Locating the pressure at which K2AgWBr6 (Fm-3m) reaches a set volume per atom

We want the pressure at which K2AgWBr6 (Fm-3m) has a volume per atom of 27.23 Å³, to within 0.20 Å³. The runs use vdW-DF-C09 in SIESTA. The available settings are 0, 1, 2 and 4 GPa. There are no runs at any other setting.

The first calculation, at 0 GPa, yields 29.11 Å³. The value so far is too high. Since pressure lowers the volume per atom, the next setting to try is 1 GPa, on the side that this points to. It gives 28.40 Å³. On a straight line through the last two results, the target sits at about 2.6 GPa. At 2 GPa, the nearest setting, we get 27.81 Å³. Closer, but not there yet. Further in the same direction, at 4 GPa, we get 26.81 Å³. The results for 2 GPa and 4 GPa, two neighbouring settings, lie on either side of 27.23 Å³. Neither is within the tolerance. Closest is 4 GPa, at 26.81 Å³. Joining the two results with a straight line, the target is reached at about 3.2 GPa.